Aim of this experiment: find, among 11 aluminium-doped crystals, one with a maximum gap near the Fermi level of 2.20 eV (tolerance 0.20 eV). Method: r2SCAN in the unnamed plane-wave code, one candidate after the other. We begin from values obtained in earlier calculations. The distance to the site's neighbours of each candidate is shown below.

| candidate | crystal structure | defect | mean distance to neighbours (Å) |
|---|---|---|---|
| Cs2PtI6 | Fm-3m | Al-doped, cell of 36 atoms | 2.778 |
| GaCuTe2 | I-42d | Al-doped, cell of 40 atoms | 2.641 |
| Ga2S3 | Cc | Al-doped, cell of 40 atoms | 2.270 |
| GaN | zinc blende | Al-doped, cell of 32 atoms | 1.894 |
| Mg2SiSnO6 | R3 | Al-doped, cell of 40 atoms | 1.924 |
| ZnCu2GeSe4 | I-42m | Al-doped, cell of 32 atoms | 2.399 |
| Sc3In2N5 | R-3m | Al-doped, cell of 30 atoms | 2.159 |
| Zn5CdO6 | P3m1 | Al-doped, cell of 48 atoms | 1.802 |
| Si3Ge3N8 | Imm2 | Al-doped, cell of 28 atoms | 1.872 |
| MgZn2Hg2Te5 | I-4m2 | Al-doped, cell of 50 atoms | 2.661 |
| BN | zinc blende | Al-doped, cell of 54 atoms | 1.745 |

Among aluminium-doped crystals, a larger distance to the site's neighbours mostly goes with a smaller maximum gap near the Fermi level, as earlier results show. We use this to choose which candidate to calculate.

We begin with Al-doped GaCuTe2. Result: 0.79 eV. The value falls short of the target. A candidate with a smaller distance to the site's neighbours is Al-doped Ga2S3 (2.270 Å), and its result is 2.37 eV. That meets the target of 2.20 eV, so the search stops with this crystal.